This search goes through 13 films that contain iridium until one reaches a density of states near the Fermi level of 0.46 states/eV per atom within 0.04 states/eV per atom. Calculations use PBEsol in VASP, one candidate at a time.

The mean nearest-neighbour distance of each candidate is known from earlier calculations:

| candidate | crystal structure | film | mean nearest-neighbour distance (Å) |
|---|---|---|---|
| IrRu2Ge3(111) | – | 14 Å, Ir at the surface | 2.48 |
| CoIr(0001) | – | 8 Å, Ir at the surface | 2.43 |
| NiPd2IrSi2(11-20) | P3m1 | 4.0 Å | 2.32 |
| Ir5S2O8(100) | – | 11 Å, S at the surface | 1.99 |
| Ir3Ru2W5(100) | – | 11 Å, Ru at the surface | 2.65 |
| IrRu(110) | P4/mmm | 5.7 Å | 2.62 |
| AlCuPtIr(110) | – | 8 Å, Pt at the surface | 2.48 |
| IrTe2(010) | C2/m | 8.0 Å | 2.54 |
| IrRuSi4(11-20) | R-3m | 5.7 Å | 2.40 |
| IrCS4(010) | P2_1/c | 11.3 Å | 1.88 |
| Cs2IrCl6(111) | Fm-3m | 5.8 Å | 2.59 |
| RhIr3(100) | I4/mmm | 3.8 Å | 2.57 |
| PtIrGe2(100) | Pmn2_1 | 3.7 Å | 2.46 |

For films that contain iridium, earlier results link a larger mean nearest-neighbour distance to a higher density of states near the Fermi level in most cases. This trend guides which candidate is tried next. For AlCuPtIr(110), the first candidate, the calculated density of states near the Fermi level is 0.65 states/eV per atom. Too high. The next candidate, IrRuSi4(11-20), has a smaller mean nearest-neighbour distance of 2.40 Å and gives 0.50 states/eV per atom. With this result, the sought crystal is found and the search is complete.